The aim is to identify one of 13 crystals that contain aluminium with a band gap of 1.374 eV, accurate to 0.100 eV, and WC calculations in SIESTA 5.4.2 are carried out candidate by candidate.

Earlier calculations provide the formation energy for every candidate, as summarised below.

```
candidate    structure  formation energy (eV/atom)
Al2In2AsP3        Pmm2                     -0.3733
Al5Mo              R32                     -0.2294
Al3In             Cmmm                      0.1398
ScAlO3            R-3c                     -3.3788
AlInAs2            R3m                     -0.3259
TaAl           WC type                     -0.1719
ScAlGaBiO6          R3                     -2.4283
Al5As3P2          Imm2                     -0.5216
LiAlS2            P3m1                     -1.1672
Al3In            P-6m2                      0.1243
Al3FeNi3Ag        P4mm                     -0.3658
AlCu3       Cu3Au type                     -0.2062
AlBiO3            R-3c                     -2.2100
```

For crystals that contain aluminium, earlier results show that the formation energy and the band gap mostly move in opposite directions, with a higher formation energy usually coinciding with a smaller band gap, and the search made use of this.

Calculated first, Al3In (Cmmm) has a band gap of 0.000 eV. Too low a result leads next to LiAlS2, whose formation energy of -1.1672 eV/atom is lower, and the calculation gives 1.421 eV. This crystal is therefore the one that was sought, and the search ended there.